The aim is to find, among 14 crystals that contain silicon, a crystal with a band gap of 0.90 eV, to within 0.20 eV. Each candidate is calculated in turn with mBJ in VASP 6.6.1. The crystal structures were relaxed beforehand with r2SCAN. Each candidate's mean atomic mass is known in advance. The table gives it.

```
candidate           mean atomic mass (u)
HfSiGe2O8 (Pmmm)                   39.99
La2Si2O7 (C2/m)                    40.54
Si22SnC (P1)                       31.19
Na4MgZnSi2O8 (P1)                  22.86
HfSi2SnO8 (P2)                     40.11
SiO2 (rutile)                      20.03
Hf2TiSiO8 (Cmm2)                   46.74
NaCdAgSiS4 (I-4)                   49.95
Sc2Si2O7 (Fd-3m)                   23.46
NaAlSi2O6 (C2/c)                   20.21
Ti5SiN8 (F-43m)                    27.11
Mg3CdSi2Ge2N8 (P1)                 31.18
HfTi2SiO8 (Pmmm)                   35.86
Si2Sn (I-4m2)                      58.29
```

I rely on a trend from earlier results for crystals that contain silicon: those whose mean atomic mass is higher mostly have a band gap that is smaller.

First, La2Si2O7: 4.93 eV.

Above the target, so the next candidate should have a higher mean atomic mass. Si2Sn, at 58.29 u, gives 0.85 eV.

This crystal fits the requirement. Search complete.